Searching crystals of four elements for a wanted band gap

The aim is to find, among 13 crystals of four elements, a crystal whose band gap is 2.13 eV within 0.10 eV. We calculate one candidate after another, using r2SCANh in VASP 6.6.1.

Earlier calculations provide the mean nearest-neighbour distance of every candidate. We collect them in the following table.

```
candidate   structure  mean nearest-neighbour distance (Å)
Sr2NbAlO6       Fm-3m                                 2.08
Cu2ZnSnS4         I-4                                 2.33
Sc2AgAsSe2      I-4m2                                 2.60
CdCu2SnS4       I-42m                                 2.36
Li2CdSnS4       I-42m                                 2.42
Mg2NbAlO6       Fm-3m                                 2.01
CdAu2SiTe4      I-42m                                 2.63
CdCu2SiTe4      I-42m                                 2.59
Ca2NbAlO6       Fm-3m                                 2.04
NaGa2AgSe4        I-4                                 2.49
NbAlPb2O6       Fm-3m                                 2.10
Li2CdSiTe4      I-42m                                 2.61
HfZnCu2S4         I-4                                 2.33
```

Among crystals of four elements, a larger mean nearest-neighbour distance has mostly gone together with a smaller band gap in earlier results. This helps us decide which candidate to try. Mg2NbAlO6 goes first, with a band gap of 3.23 eV. The result is above the target, so we pick a crystal with a larger mean nearest-neighbour distance. NbAlPb2O6, at 2.10 Å, gives 3.80 eV. For NbAlPb2O6 the result moved the wrong way, against the rule of thumb, which shows that the mean nearest-neighbour distance does not settle everything. The search continues. To bring the result down, we choose Li2CdSnS4, whose mean nearest-neighbour distance is larger at 2.42 Å. The calculation gives 3.05 eV. To bring the result down, we choose CdCu2SiTe4, whose mean nearest-neighbour distance is larger at 2.59 Å. The calculation gives 1.32 eV. Drawing a straight line through the last two points, we expect the target at a mean nearest-neighbour distance of roughly 2.51 Å. NaGa2AgSe4, with 2.49 Å, is nearest among those left. Its result is 2.12 eV. This is the crystal we were looking for, and the search ends here.